**Dependence of the mean nearest-neighbour distance of Sc4AlN5 (R-3m) on biaxial strain in the (0001) plane**

For Sc4AlN5 (R-3m), the biaxial strain in the (0001) plane is sought that gives a mean nearest-neighbour distance of 2.2085 Å to within 0.0020 Å. Each setting is evaluated with r2SCAN in the unnamed plane-wave code. Because the runs were restricted to -1, 0, +1 and +2 %, intermediate settings are not considered here.

At 0 %, the initial calculation yields 2.1975 Å.

Given that stretching a crystal usually moves its atoms apart, and that the present value is too low, the setting +2 % follows. Its result is 2.2221 Å.

From a straight line through the latest two points, the target is expected at about +0.9 %. The next run therefore uses +1 %, the closest available setting, and yields 2.2098 Å.

This lies within the tolerance, and the search ends.